The question is which of 13 crystals that contain iron has a maximum zone-centre phonon frequency without LO shift of 275.3 cm⁻¹, within 3.0 cm⁻¹. I calculate the maximum zone-centre phonon frequency without LO shift for one candidate at a time with EAM in LAMMPS 22 Jul 2025.

For each candidate the mean nearest-neighbour distance is available from earlier calculations and is listed here.

| candidate | structure | mean nearest-neighbour distance (Å) |
|---|---|---|
| Fe3Co3Ni2 | Pmmm | 2.5087 |
| Fe3Co2Ni7 | Pmmm | 2.5031 |
| Fe4Co3Pt | Im-3m | 2.4566 |
| Fe2CoNi2 | R-3m | 2.5055 |
| FeCo2Pd | P2/m | 2.5901 |
| Fe4Ni3Pt | C2/m | 2.4981 |
| TiFeNi3Pt3 | P-4m2 | 2.5571 |
| Fe3CoNi5Pt3 | Pmmm | 2.5085 |
| Fe7Pt | Im-3m | 2.4648 |
| Fe2Co2Ni3Pd | Pmm2 | 2.5168 |
| Fe2Co2Ni | R3m | 2.5114 |
| Fe2NiPd | Pmm2 | 2.5594 |
| FePd2Pt | F-43m | 2.6154 |

Guide for the search: among crystals that contain iron, earlier results show that a larger mean nearest-neighbour distance mostly comes with a lower maximum zone-centre phonon frequency without LO shift.

I begin with Fe3Co2Ni7 and obtain a maximum zone-centre phonon frequency without LO shift of 311.0 cm⁻¹.

The last value is too high. I continue with Fe2NiPd, whose mean nearest-neighbour distance of 2.5594 Å is larger, and get 253.0 cm⁻¹.

The last value is too low. I continue with Fe2Co2Ni, whose mean nearest-neighbour distance of 2.5114 Å is smaller, and get 290.9 cm⁻¹.

The linear estimate points to a mean nearest-neighbour distance of about 2.5312 Å. I take Fe2Co2Ni3Pd, whose mean nearest-neighbour distance of 2.5168 Å is nearest among the remaining ones, and get 290.5 cm⁻¹.

The value is above the target. I move to TiFeNi3Pt3, whose mean nearest-neighbour distance is larger (2.5571 Å), and obtain 274.9 cm⁻¹.

The result is close enough to 275.3 cm⁻¹, so this crystal is my answer.